Among 8 crystals that contain ruthenium, we look for one with a minimum direct gap within 0.05 eV of 0.34 eV. Calculations with LAK in VASP 6.6.1 are run for one candidate at a time. Before these calculations, the structures had been relaxed with PBEsol.

We already know the mean atomic mass of each candidate. The values are these:

```
candidate  structure  mean atomic mass (u)
RuGe           P2_13                    87
RuS2            Pnnm                    55
Ru4Si3Ge          R3                    70
RuSi           P2_13                    65
RuO2        fluorite                    44
RuS2            Pa-3                    55
Ru4Si3Sn          R3                    76
RuAs2           Pnnm                    84
```

In crystals that contain ruthenium, as earlier results show, the minimum direct gap is mostly smaller where the mean atomic mass is higher. This points to which candidate to take. Our first choice is RuAs2, and its minimum direct gap is 1.11 eV. Since the value is too high, we choose RuGe, whose mean atomic mass is higher, at 87 u. Its result is 0.38 eV. No further crystals need to be checked, since this one is within the tolerance of the target.